Searching crystals of the NiAs type for a target lattice parameter a

The goal is to find, among 8 crystals of the NiAs type, one with a lattice parameter a of 4.2439 Å ± 0.0300 Å. Each candidate is calculated with PET-OMat-S in UPET 0.3.1. The mean atomic mass of each candidate is already known:

| candidate | mean atomic mass (u) |
|---|---|
| TaSb | 151.35 |
| MnTe | 91.27 |
| AuSn | 157.84 |
| TiN | 30.94 |
| PbTe | 167.40 |
| InS | 73.44 |
| AlP | 28.98 |
| GaSn | 94.22 |

In earlier results for crystals of the NiAs type, the lattice parameter a is mostly larger where the mean atomic mass is higher. The search relies on this within these crystals.

For TaSb, the first candidate, the calculated lattice parameter a is 4.2799 Å.

Since the value is too high, we choose GaSn, whose mean atomic mass is lower at 94.22 u. The result is 4.3529 Å.

Contrary to the rule of thumb, GaSn moved the result away from the target. The mean atomic mass alone does not decide. Since the value is too high, we choose MnTe, whose mean atomic mass is lower at 91.27 u. The result is 4.2300 Å.

This is the crystal the search was looking for.